## Search among crystals of space group P3m1 for a target effective hole mass

Target: an effective hole mass of 3.820 mₑ, within 0.020 mₑ. Candidates: 12 crystals of space group P3m1. Each is calculated with r2SCAN in VASP 6.6.1, one at a time.

Earlier calculations give the minimum direct gap for each candidate. These values are listed below.

| candidate | minimum direct gap (eV) |
|---|---|
| MgPb2Se2S | 1.09 |
| Zn5PbS6 | 1.32 |
| Y3Sc2AlN6 | 1.38 |
| ScIn2N3 | 1.01 |
| Y2AlInN4 | 1.49 |
| BeCd5Se3S3 | 1.23 |
| Al2In6AsP7 | 1.45 |
| Mg4SiGeO8 | 4.74 |
| Zn3BeS4 | 3.22 |
| LiYSeO | 2.26 |
| Mg3HgTe2S2 | 0.99 |
| Zn2HgTe3 | 0.65 |

The choice is guided by earlier results for crystals of space group P3m1. In these, the effective hole mass is mostly larger where the minimum direct gap is larger.

The search begins with Al2In6AsP7. The calculated effective hole mass is 0.269 mₑ. This is too low. A crystal with a larger minimum direct gap is next: Mg4SiGeO8, with 4.74 eV. It gives 3.832 mₑ. This is the crystal sought. The search ends after two runs.